Which pressure gives ThAu2 (P6/mmm) a Fermi velocity of 5.24 ×10⁵ m/s? We accept results within 0.01 ×10⁵ m/s. The calculations use the unnamed code with r2SCAN. Only a fixed set of settings can be used. These are 0, 1.5, 3, 4.5 and 6 GPa.

We start at 0 GPa. The result is 5.17 ×10⁵ m/s. We started at an extreme setting. The value there is too low. This leaves settings on one side only. Next comes 1.5 GPa, with a result of 5.23 ×10⁵ m/s. This is close enough to 5.24 ×10⁵ m/s. The search ends after two runs.